# Screening of crystals that contain technetium for a target maximum atomic spin moment

Among 12 crystals that contain technetium, a crystal with a maximum atomic spin moment of 4.7 μB within 0.2 μB is sought. The candidates are calculated one after another with PBE+U in VASP.

Earlier calculations provide the volume per atom for each candidate, as summarized below.

| candidate | volume per atom (Å³) |
|---|---|
| Ni2Tc2O7 (I4_1/amd) | 11.3 |
| Eu2ReTc3 (P6_3/mmc) | 19.3 |
| Fe2Tc2O7 (I4_1/amd) | 11.6 |
| EuTcGe (Pnma) | 20.7 |
| Gd2Mg17Tc4 (I-42m) | 22.4 |
| Ba2MnTcO6 (I4/mmm) | 13.9 |
| Gd2GaTc (P6_3cm) | 22.7 |
| Co2TcO4 (Imma) | 11.3 |
| Co2Tc2O7 (I4_1/amd) | 11.3 |
| Mn2Tc2O7 (I4_1/amd) | 11.7 |
| GdAl8Tc4 (I4/mmm) | 16.4 |
| VMnTc2O8 (Cmcm) | 10.9 |

Among crystals that contain technetium, a larger volume per atom has been found in earlier results to go mostly with a larger maximum atomic spin moment, and the selection was guided accordingly.

1. The first candidate is VMnTc2O8, for which a maximum atomic spin moment of 4.4 μB is obtained.
2. The result lies below the target. Accordingly, Fe2Tc2O7, whose volume per atom of 11.6 Å³ is larger, is calculated next and gives 3.8 μB.
3. Against the expected trend, Fe2Tc2O7 gives a value further from the target. Evidently the volume per atom is not the sole factor, and further candidates are examined. To raise the result, a crystal with a larger volume per atom is selected: Ba2MnTcO6 (13.9 Å³). Its calculation yields 4.5 μB.

With 4.5 μB, Ba2MnTcO6 meets the target, after three runs in total.